# Searching crystals of three elements for a target maximum zone-centre phonon frequency without LO shift

The target is a maximum zone-centre phonon frequency without LO shift of 328 cm⁻¹, within 20 cm⁻¹, and the candidates are 12 crystals of three elements. Calculations with PBEsol in VASP are run for one candidate after another. Before the search begins, the volume per atom of each candidate is taken from earlier calculations and listed in the table that follows.

| candidate | volume per atom (Å³) |
|---|---|
| ZnSiN2 (P3m1) | 10.5 |
| Nb2AlCu (Pmmm) | 15.5 |
| TiGeO4 (P-42_1m) | 9.9 |
| Sr3BiN (Pm-3m) | 27.8 |
| AlBiO3 (P6_3/mmc) | 12.8 |
| NaAlSi (half-Heusler) | 20.3 |
| TiCdN2 (I-42d) | 13.7 |
| Cu2AgSb (P-6m2) | 17.4 |
| TiNbSi4 (Amm2) | 14.3 |
| RuWN (P4/nmm) | 11.4 |
| CsVBr3 (P6_3/mmc) | 30.8 |
| ZrTaSi (Ima2) | 17.2 |

Among crystals of three elements, a larger volume per atom has mostly gone with a lower maximum zone-centre phonon frequency without LO shift in earlier results. This trend guides the choice of candidates. Starting with ZrTaSi, the calculated maximum zone-centre phonon frequency without LO shift is 399 cm⁻¹. Since the value is too high, a candidate with a larger volume per atom is chosen next. This is NaAlSi, whose volume per atom is 20.3 Å³, and its result is 334 cm⁻¹. This crystal is the one that was looked for, so the search ends here.